The question is: what biaxial strain in the (001) plane brings the volume per atom of ZnSnP2 (I-42d) to 22.400 Å³, to within 0.050 Å³? The calculations use PET-MAD-S 1.6 in UPET 0.3.1. Only the following settings can be used in a run: -2, -1, 0, +1 and +2 %.

At −2 %, the first run gives 22.191 Å³. At this point the result is too low. It is known that stretching a crystal usually gives it more volume. Applying this, the next setting is −1 %, and the run gives 22.432 Å³. This is within the tolerance, so the search ends.